My aim was a crystal with a density of states near the Fermi level of 0.85 states/eV per atom, within 0.03 states/eV per atom, chosen from 13 crystals that contain tantalum. I calculated each candidate's density of states near the Fermi level in turn with WC in Elk 10.4.9. The atomic positions and cells had been relaxed with r2SCAN before I ran these calculations. The table gives the mean atomic mass of each candidate, which I knew beforehand:

```
candidate  structure  mean atomic mass (u)
TiTaSi2         Pmm2                    71
TaWGe         P4/nmm                   146
TaAg2         P6_422                   132
Ta3Ga           Cmmm                   153
Ta2MoC3        P-3m1                    82
TaWMo2P4        Pmm2                    85
TaRu2         P6_422                   128
Ta2AsP          Imm2                   117
TaCoIrRu        Pmmm                   133
TaPd          P4/mmm                   144
TaNbGa6       P4/mmm                    87
TaNbMo2P4       Pmm2                    74
TaSi2         P6_422                    79
```

For crystals that contain tantalum, earlier results show a clear tendency: a higher mean atomic mass mostly comes with a higher density of states near the Fermi level. I let this guide the choice.

I began with TaPd and got 0.75 states/eV per atom.

That is too low, so next comes a crystal with a higher mean atomic mass: Ta3Ga, with 153 u. It gives 0.86 states/eV per atom.

That meets the target of 0.85 states/eV per atom, so this crystal is the one.